I looked for the thickness of a film with (110) faces that brings the ionisation energy of InSb (zinc blende) to 4.80 eV, within 0.01 eV, using LDA in GPAW and trying one setting after another. For the structures, I took the ones previously relaxed with PBE. I should add that I can only run the calculations at 4.7, 7, 9.3 and 11.7 Å and at nothing in between.

My starting point was 7 Å, and the result there was 4.83 eV.

This was above the target, but with only one run I could not tell which direction to take, so I tried 4.7 Å next and got 5.03 eV.

The value moved away from the target, so the next run was at 11.7 Å, on the opposite side, and came out at 4.75 eV.

I then tried 9.3 Å, between 7 Å and 11.7 Å, since the target lies between the results at those two settings. The result was 4.79 eV.

Since this lies within the tolerance, the search was complete after four runs.